Crystals that contain arsenic: looking for a chosen band gap

Among 12 crystals that contain arsenic, we want one whose band gap comes to 0.44 eV, within 0.04 eV. Calculations run one candidate at a time with PBEsol in GPAW 26.7.0. All calculations start from structures relaxed with r2SCAN.

The table below lists the mean atomic mass of each candidate, which is already known.

| candidate | structure | mean atomic mass (u) |
|---|---|---|
| BAs | wurtzite | 43 |
| Al2In4As3P3 | Cm | 69 |
| Ga4As3P | Amm2 | 67 |
| Zn2GeSnAs4 | Ama2 | 78 |
| Ga3As2P | Cm | 65 |
| GaIn5Sb5As | Cm | 111 |
| SiGeAs2O | P2_1 | 53 |
| Nb5MoAs3C3 | P3m1 | 68 |
| GaAs | zinc blende | 72 |
| Ga3As2P | Imm2 | 65 |
| Ga2BiAs | P-4m2 | 106 |
| Al6Sb3AsP2 | Cm | 55 |

Earlier results for crystals that contain arsenic show that those with a higher mean atomic mass mostly have a smaller band gap, which helps choose where to look next.

Our first calculation is for Zn2GeSnAs4 and gives 0.00 eV. Too low a value calls for a lower mean atomic mass. The candidate SiGeAs2O, with 53 u, is calculated next and gives 0.92 eV. The result is too high, so the next mean atomic mass should be higher. GaAs has 72 u. It gives 0.46 eV. That fits the target of 0.44 eV, so this crystal is the answer.